### Si2Ge (C2/c): the thickness of a hydrogen-capped film with (001) faces that gives the wanted band gap

At which thickness of a hydrogen-capped film with (001) faces does the band gap of Si2Ge (C2/c) come to 0.712 eV, within 0.020 eV? This is determined with PBE in VASP 6.6.1. Calculations are available for 6.5, 9.7, 12.9 and 16.2 Å only.

The search is started at 9.7 Å, which gives 0.827 eV. This is too high, and the direction of the required change is not known from one run, so a second run is made at 6.5 Å. It gives 1.112 eV. The value moved away from the target with the last step. The setting is taken to the other side, to 16.2 Å, and gives 0.631 eV. As the target falls between the values obtained at 9.7 Å and 16.2 Å, 12.9 Å is chosen next, lying between them. The result is 0.715 eV. With this, the tolerance is satisfied. In total, four runs were made.

The table below gives every run in the order performed.

```
thickness (Å)  band gap (eV)
9.7                    0.827
6.5                    1.112
16.2                   0.631
12.9                   0.715
```